At which pressure does GaCuO2 (R-3m) have a lattice parameter a of 2.9134 Å, within 0.0040 Å? This is determined with PBEsol calculations in the unnamed plane-wave code. Permitted settings for the runs are 0, 2.5, 5, 7.5 and 10 GPa. Intermediate values are not available.

Run 1 is at 0 GPa: 2.9704 Å.

Pressure usually shortens the lattice parameters. As the value is too high, 2.5 GPa is the next setting to try. It gives 2.9506 Å.

A linear estimate from the last two runs puts the target at about 7.2 GPa. The run at 7.5 GPa, the closest setting, gives 2.9148 Å.

That meets the target within the tolerance. The search stops here after three runs.

The table below lists all runs described above, in the order in which they were made.

| pressure (GPa) | a (Å) |
|---|---|
| 0 | 2.9704 |
| 2.5 | 2.9506 |
| 7.5 | 2.9148 |